We calculate the band gap of 11 crystals that contain indium one by one with revPBE in Elk until one reaches 1.85 eV within 0.07 eV. The crystal structures come from an earlier relaxation with PBEsol. For every candidate, the mean atomic mass is known in advance. The table lists it.

```
candidate,mean atomic mass (u)
AlInP2 (P-4m2),50.94
Al3InP4 (P-43m),39.96
GaInBi2 (P-4m2),150.63
InAg (R-3m),111.34
LiInS2 (Pmmm),46.47
InBi (Immm),161.90
ScInN2 (P4/mmm),46.95
AlGa2InP4 (P-4m2),50.64
InN (wurtzite),64.41
InP (zinc blende),72.90
InGe (NiAs type),93.72
```

Earlier results for crystals that contain indium show that those with a higher mean atomic mass mostly have a smaller band gap, and this guides the choice. The search begins with AlInP2. Its band gap is 1.70 eV. To bring the value up, we take Al3InP4, a crystal with a lower mean atomic mass of 39.96 u. The result is 1.81 eV. With this result the crystal matches 1.85 eV, and the search stops after two runs.